**Picking one of the crystals of space group P-3m1 by its effective electron mass**

Goal: find, among 10 crystals of space group P-3m1, one with an effective electron mass of 0.30 mₑ (±0.02 mₑ). Each candidate is calculated in turn with GLLB-SC in GPAW 26.7.0. The structures were relaxed with PBEsol beforehand. Each candidate's minimum direct gap, from earlier calculations:

```
candidate  minimum direct gap (eV)
CaMg2Bi2                       1.4
Ca3P2                          3.1
BaMg2Sb2                       2.6
BaZn2F6                        7.5
NaAgCl2                        3.5
BaMg2As2                       2.9
Sc2GaN3                        3.4
Ca2PbF6                        7.8
MgAl2C2                        4.4
BaPb2S3                        2.3
```

Among crystals of space group P-3m1, those with a larger minimum direct gap have mostly had a larger effective electron mass in earlier results. That guides which candidate to try.

Starting with BaMg2As2: 0.39 mₑ. Since the value is too high, the next candidate is BaPb2S3, whose minimum direct gap is smaller (2.3 eV). Result: 0.30 mₑ. So this one matches 0.30 mₑ, and the search ends here.